We want to find the strain along [100] under uniaxial stress at which Hf3SnO8 (Pmm2) has a mean nearest-neighbour distance of 2.0348 Å, give or take 0.0003 Å. To do so, we run calculations with PET-OMAD-S in UPET. The calculations can only be carried out at a fixed set of settings, namely -2, -1, 0, +1 and +2 %.

A first calculation at 0 % yields 2.0341 Å. The value so far is too low. Since stretching a crystal usually moves its atoms apart, the next setting to try is +2 %, on the side this points to. It gives 2.0362 Å. If the result changed in a straight line, the target would lie at about +0.7 %. The run at +1 %, the nearest available setting, gives 2.0358 Å. Here the search comes up empty. The results for 0 % and +1 % lie on either side of 2.0348 Å, and there is no setting between them to try. Neither is within the tolerance, though 0 % is the closer one, with 2.0341 Å. Joining the two results with a straight line gives an estimate of about +0.4 %.